# The strain along [0001] under uniaxial stress at which GaBP2 (P3m1) attains a specified minimum optical phonon frequency

For GaBP2 (P3m1), the question is which strain along [0001] under uniaxial stress yields a minimum optical phonon frequency of 122.87 cm⁻¹, within 0.60 cm⁻¹. The answer is sought through PBE calculations performed with VASP. The admissible settings are limited to -2, -1, 0, +1 and +2 %.

The search begins at 0 %, which gives 120.33 cm⁻¹. A second run is needed to find the direction, the first value being too low. It is made at +1 % and gives 123.05 cm⁻¹. The value is sufficiently close to the target of 122.87 cm⁻¹, and the search is complete after two runs. By interpolation, a value of precisely 122.87 cm⁻¹ corresponds to roughly +0.93 %.